**Among films that contain indium, a crystal with a given ionisation energy**

One at a time, 10 films that contain indium are calculated with HSE06 in VASP 6.6.1 until one shows an ionisation energy of 5.08 eV, within 0.05 eV. All structures had first been relaxed with PBE.

The table below summarises the band gap of the candidates, known from earlier calculations.

| candidate | crystal structure | film | band gap (eV) |
|---|---|---|---|
| GaInP2(11-20) | P3m1 | 6.1 Å | 1.79 |
| Ga2InSbAs2(11-20) | P3m1 | 4.3 Å | 1.95 |
| In3AsP2(100) | I-4m2 | 4.3 Å | 2.37 |
| InCuTe2(11-20) | P3m1 | 6.6 Å | 1.12 |
| InAlN2(11-20) | P3m1 | 8.3 Å | 2.01 |
| In2BiSb(11-20) | – | 7 Å, Bi at the surface | 0.65 |
| Ga2InSb3(010) | Imm2 | 20.2 Å | 0.84 |
| ScInS3(010) | Cm | 7.6 Å | 2.53 |
| InAs(110) | zinc blende | 8.7 Å | 1.40 |
| Ga2In2AsP3(11-20) | R3m | 10.2 Å | 1.61 |

Earlier results for films that contain indium show that those with a larger band gap mostly have a higher ionisation energy, which guides the choice among these candidates.

To begin with, ScInS3(010) is calculated and yields 7.05 eV. With the result above the target, In2BiSb(11-20) is chosen for its smaller band gap of 0.65 eV. It gives 4.67 eV. By a linear estimate from the last two results, the target corresponds to a band gap of about 0.97 eV. The closest remaining candidate, Ga2InSb3(010) at 0.84 eV, gives 4.83 eV. Linear estimation from the last two results suggests a band gap of about 1.14 eV. Nearest among those left is InCuTe2(11-20), with 1.12 eV, which gives 5.32 eV. The search ends here without a suitable crystal. Its guiding rule, applied to the results obtained so far, points to a band gap between 0.84 eV and 1.12 eV, yet no remaining candidate lies in this interval. Closest was InCuTe2(11-20), with 5.32 eV.